We searched 11 crystals of space group P-4m2 for a crystal whose minimum direct gap equals 0.680 eV to within 0.100 eV, calculating one candidate at a time with PW91 in VASP.

Known values of the mean atomic mass for all candidates were as follows.

\begin{tabular}{lr}
\hline
candidate & mean atomic mass (u) \\
\hline
GaInN2 & 53.14 \\
ZnCdSe2 & 83.93 \\
Zr3HfO8 & 48.35 \\
ZrTiO4 & 33.85 \\
CdZnS2 & 60.48 \\
InAlN2 & 42.45 \\
YTaO4 & 55.64 \\
AlGa2InAs4 & 72.62 \\
ZnCdTe2 & 108.25 \\
GaAlN2 & 31.18 \\
CdHgS2 & 94.28 \\
\hline
\end{tabular}

For crystals of space group P-4m2, previous results indicated that a higher mean atomic mass was mostly accompanied by a smaller minimum direct gap. This trend was used to choose the next candidate.

The search began with InAlN2, which gave 1.041 eV.

The next candidate, Zr3HfO8, was chosen for its higher mean atomic mass of 48.35 u, because the previous value was too high. It gave 4.106 eV.

For Zr3HfO8, the value moved away from the target in spite of the rule of thumb. Other factors besides the mean atomic mass evidently played a role, and further candidates were calculated. The next candidate, CdHgS2, was chosen for its higher mean atomic mass of 94.28 u, because the previous value was too high. It gave 0.202 eV.

Fitting a straight line to the last two points gave a mean atomic mass of roughly 88.66 u for the target. The candidate nearest to this, ZnCdSe2 (83.93 u), gave 0.677 eV.

This crystal met the requirement, and the search ended after four runs.